For Sr2HfSnO6 (P4/mmm), we look for the pressure that gives a density of 6.86 g/cm³ within 0.01 g/cm³. Each run is a calculation with PBE in CP2K. Each run must use one of the following settings: 0, 1.5, 3 and 4.5 GPa.

The run at 0 GPa serves as a starting point and gives 6.73 g/cm³. It is known that pressure raises the density. With the present value too low, the search therefore continues with 1.5 GPa, and the result is 6.80 g/cm³. A straight line through the last two runs reaches the target at about 2.8 GPa. The nearest available setting is 3 GPa, which gives 6.87 g/cm³. At 3 GPa the value of 6.87 g/cm³ is close enough to the target, and the search is complete.